**Selecting among zinc-doped crystals that contain germanium by change in volume per atom**

Which of 10 zinc-doped crystals that contain germanium has a change in volume per atom of -1.2 %, within 0.1 %? The candidates were calculated one at a time with PBEsol in GPAW to answer this.

Previous calculations supply the distance to the site's neighbours for all candidates, listed in the table that follows.

```
candidate   crystal structure                      defect  mean distance to neighbours (Å)
WSiGe                    I4mm  Zn-doped, cell of 27 atoms                           2.6803
CaGe2                  P6_3mc  Zn-doped, cell of 24 atoms                           2.4139
Sr2Al2GaGe               Pmm2  Zn-doped, cell of 24 atoms                           2.4668
GeB12C2                    Cm  Zn-doped, cell of 30 atoms                           2.1635
AlCuGeSe4                 I-4  Zn-doped, cell of 35 atoms                           2.4409
GePbB2O6                  R-3  Zn-doped, cell of 40 atoms                           1.9298
CoGe                    P2_13  Zn-doped, cell of 32 atoms                           2.6352
Co4Si3Ge                   R3  Zn-doped, cell of 32 atoms                           2.5958
Li2AlGa2Ge                 Cm  Zn-doped, cell of 24 atoms                           2.6150
Ti2CoAuGe2             Pmn2_1  Zn-doped, cell of 24 atoms                           2.7357
```

Since earlier results for zinc-doped crystals that contain germanium mostly pair a larger distance to the site's neighbours with a smaller change in volume per atom, candidates were chosen with this in mind. The first candidate is Zn-doped AlCuGeSe4, whose change in volume per atom comes out as -0.5 %. To bring the value down, the search moves to a larger distance to the site's neighbours and takes Zn-doped Co4Si3Ge (2.5958 Å), which gives 1.7 %. The value for Zn-doped Co4Si3Ge runs counter to the rule of thumb and moves away from the target, so the distance to the site's neighbours alone does not settle the matter, and the search continues. Since the result lies above the target, the next candidate has a larger distance to the site's neighbours. It is Zn-doped Ti2CoAuGe2, at 2.7357 Å, and it gives -1.2 %. This is the crystal that was sought, and the search ends here.